Which of 9 crystals of space group P6_222 has an elastic constant C33 of 268 GPa, within 10 GPa? The elastic constant C33 is calculated for one candidate at a time, with r2SCAN in the unnamed plane-wave code.

We already have the mean nearest-neighbour distance of each candidate from earlier calculations. They are listed below.

| candidate | mean nearest-neighbour distance (Å) |
|---|---|
| NbSi2 | 2.58 |
| MoPb2 | 2.97 |
| VSi2 | 2.47 |
| WGe2 | 2.65 |
| NbGe2 | 2.67 |
| MoSi2 | 2.55 |
| NbPb2 | 3.00 |
| WSi2 | 2.56 |
| MoSn2 | 2.90 |

We choose by mean nearest-neighbour distance. For crystals of space group P6_222, a larger mean nearest-neighbour distance has mostly gone with a lower elastic constant C33.

The first candidate is NbGe2. Its elastic constant C33 comes out as 399 GPa. The value is too high. A larger mean nearest-neighbour distance should help, so we try MoSn2 (2.90 Å). It gives 273 GPa. This crystal matches the target. The search ends.